This section finds, by B3PW91 calculations in PySCF, the biaxial strain in the (0001) plane at which the band gap of La2SO2 (P-3m1) comes within 0.01 eV of 4.57 eV. The crystal structures were relaxed beforehand with r2SCAN. Calculations are available only at 0, +1.5, +3 and +4.5 %.

The search begins at 0 % with a result of 4.50 eV. The value from the first run, taken at the outermost setting, was too low. This left one side of the range open, and +1.5 % was tried next, with the result 4.53 eV.

The straight line through the previous two results meets the target at roughly +3.5 %, so the next run is at +3 %, the closest setting available. It gives 4.56 eV. The target is reached at +3 % (4.56 eV) in three runs.